Which strain along [001] under uniaxial stress gives MgScNO (P4/mmm) the volume per atom we want

What strain along [001] under uniaxial stress puts the volume per atom of MgScNO (P4/mmm) at 10.48 Å³? Within 0.01 Å³ is good enough. We try settings one by one with SCAN in VASP. Runs are possible at -2.4, -1.2, 0, +1.2 and +2.4 %. That's the full list.

The first run is at 0 %, and it gives 10.55 Å³. Right now we are too high. Here is the physics: stretching a crystal usually gives it more volume. That points to -1.2 %. The result is 10.48 Å³. That is close enough to 10.48 Å³. The search is done after two runs.